# Screening crystals of space group R-3m for a required density

The task is to find which of 13 crystals of space group R-3m has a density of 6.6 g/cm³, within 0.3 g/cm³. The density is computed with PBEsol in Quantum ESPRESSO 7.5, one candidate at a time.

Each candidate's mean atomic mass is known beforehand and appears in the table below.

```
candidate	mean atomic mass (u)
GaCuS2	49.3
Fe4Rh	65.3
Hf4TiN5	83.2
CdPb3Te4	155.6
InCuBr4	83.0
ZnCu	64.5
TiTa2C2	86.8
NiCu2Pt	95.2
NaInH4	23.6
PbSnS2	97.5
LiCoO2	24.5
InAlN2	42.5
ZrNb4N5	53.3
```

For crystals of space group R-3m, previous results indicate that the density mostly rises with the mean atomic mass: a higher mean atomic mass tends to mean a higher density. The choice of candidate follows this trend.

The first candidate is Fe4Rh, and its density comes out at 9.0 g/cm³. To bring the value down toward the target, we try a lower mean atomic mass. InAlN2, at 42.5 u, gives 6.8 g/cm³. This crystal meets the target of 6.6 g/cm³ within the tolerance, so it is the one we were looking for, found after two runs.